# The minimum direct gap across crystals of space group P2 that contain oxygen: locating a target value

Objective: one of 15 crystals of space group P2 that contain oxygen with a minimum direct gap of 2.485 eV, to within 0.100 eV. Method: PBEsol in GPAW, one candidate per run. Earlier calculations give the formation energy of each candidate:

```
candidate	formation energy (eV/atom)
Sc2TaNbO8	-3.21
Si2GeSnO8	-2.14
HfSiGePbO8	-2.09
NbIn2SbO8	-1.95
HfTi2SnO8	-2.83
Cd2WMoO8	-1.83
HfTi3O8	-3.19
Na6BiSbO8	-1.56
LuScTaNbO8	-3.21
ZrSiGeO6	-2.51
ZrHfTiSiO8	-3.12
TiSiO4	-2.87
SiGeSnPbO8	-1.66
SiGeO4	-2.19
NbVIn2O8	-2.16
```

For crystals of space group P2 that contain oxygen, a smaller minimum direct gap is mostly found together with a higher formation energy, according to earlier results. Candidates are chosen accordingly.

The search starts with HfTi3O8: 2.778 eV. This is above the target, so the next candidate has a higher formation energy: ZrHfTiSiO8, with a formation energy of -3.12 eV/atom. It gives 2.668 eV. The next candidate, TiSiO4, has a higher formation energy of -2.87 eV/atom, chosen because the last result was too high. Its result is 4.032 eV. Contrary to the rule, the result for TiSiO4 is further from the target. Formation energy therefore does not fully control the result. Since the result is too high, the next candidate has a higher formation energy. NbIn2SbO8, with -1.95 eV/atom, gives 2.524 eV. This crystal is therefore identified as the one sought, and no further candidates are examined.